Among 9 crystals of space group I4/mmm, one with a density of 5.82 g/cm³, within 0.30 g/cm³, was sought by calculating candidates in sequence with the unnamed plane-wave code and PBE.

The candidates and their known mean atomic masses are as follows.

```
candidate  mean atomic mass (u)
ZnC2                       29.8
Bi2Te                     181.9
Mg3SnN2                    36.6
BaCa2                      72.5
TiW2                      138.5
SrCl2                      52.8
CsIr2                     172.5
Li2ZrP2                    33.4
SbI2                      125.2
```

In earlier results for crystals of space group I4/mmm, those with a higher mean atomic mass mostly had a higher density. I relied on this when choosing the next candidate. A first calculation for Li2ZrP2 gave 3.75 g/cm³. This is too low, so I turned to a crystal with a higher mean atomic mass: BaCa2, whose mean atomic mass is 72.5 u. It gave 2.46 g/cm³. BaCa2 did not follow the expected trend, and its result lies further from the target. Factors other than the mean atomic mass evidently play a part. With the result too low, a higher mean atomic mass was called for, and SbI2 (125.2 u) came next, giving 5.95 g/cm³. That places the crystal within the tolerance, and the search among the candidates ended there.